**Crystals of space group Cm screened for longitudinal speed of sound**

The task is to find which of 9 crystals of space group Cm has a longitudinal speed of sound of 6.4 km/s, within 0.1 km/s. The longitudinal speed of sound is calculated for one candidate at a time with MACE-MPA-0 in MACE. Values of mean nearest-neighbour distance for each candidate, from earlier calculations, are listed below.

| candidate | mean nearest-neighbour distance (Å) |
|---|---|
| Ta5VN3 | 2.11 |
| MgZn5Al3GaO12 | 1.95 |
| Mg3Zn2CuO6 | 1.98 |
| AlGa2In2As5 | 2.52 |
| Ga6Sb5As | 2.62 |
| AlGa3InSbAs4 | 2.52 |
| Si5Ge3C2 | 2.11 |
| CoNiPd2 | 2.56 |
| VW2Si4Ge2 | 2.58 |

For crystals of space group Cm, earlier results indicate that a larger mean nearest-neighbour distance mostly goes with a lower longitudinal speed of sound. The next candidate is chosen on this basis. First run: Si5Ge3C2, with a longitudinal speed of sound of 6.0 km/s. Below target. Next is Mg3Zn2CuO6, with a smaller mean nearest-neighbour distance (1.98 Å). Result: 6.4 km/s. This crystal is the one sought, and the search ends.